Searching among crystals with the spinel structure for a target effective hole mass

The question here is which of 11 crystals with the spinel structure has an effective hole mass of 2.269 mₑ, within 0.100 mₑ. The effective hole mass is calculated for one candidate at a time with PBE in VASP.

Listed in the following table is the minimum direct gap of each candidate, as obtained in earlier calculations.

| candidate | minimum direct gap (eV) |
|---|---|
| ZnAl2S4 | 2.52 |
| ZnGa2O4 | 2.46 |
| Rb2WO4 | 4.53 |
| In2CdS4 | 1.14 |
| Sc2ZnO4 | 2.96 |
| Lu2CdS4 | 1.22 |
| Lu2HgS4 | 0.37 |
| Li2WO4 | 4.64 |
| Na2WO4 | 4.92 |
| Al2CdTe4 | 0.74 |
| K2WO4 | 4.87 |

Among crystals with the spinel structure, a larger minimum direct gap has mostly gone with a larger effective hole mass in earlier results, and the choice of candidates follows this.

1. The first candidate is Sc2ZnO4, with an effective hole mass of 0.961 mₑ.
2. With the value too low, Li2WO4 follows, having a larger minimum direct gap of 4.64 eV. It gives 1.778 mₑ.
3. Since the value is too low, a crystal with a larger minimum direct gap is chosen next. This is Na2WO4, with 4.92 eV, and it gives 4.469 mₑ.
4. Next comes K2WO4, chosen for its smaller minimum direct gap of 4.87 eV because the last result was too high, and it yields 3.247 mₑ.

Taken together, the four runs narrow the expected minimum direct gap of the wanted crystal to the range between 4.64 eV and 4.87 eV, with 2.269 mₑ as the aim. None of the candidates not yet tried lies in that range, so the search stops here. The closest value obtained was 1.778 mₑ, for Li2WO4.